Calculations with PBEsol in VASP are used to find the biaxial strain in the (0001) plane at which In2SbAs (R3m) has an in-plane stress of 1.015 GPa, within 0.200 GPa. The available settings are limited to -2.4, -1.2, +1.2 and +2.4 %.

A first run is made at -1.2 % and gives -1.211 GPa. The value obtained so far is too low. Since more stretching needs more tensile stress, +2.4 % was run next, and 2.124 GPa was obtained. From a straight line through the two most recent results, the target is expected near +1.2 %. At +1.2 %, the closest available setting, 1.112 GPa is obtained. This lies within the tolerance of the target, and the search is stopped here.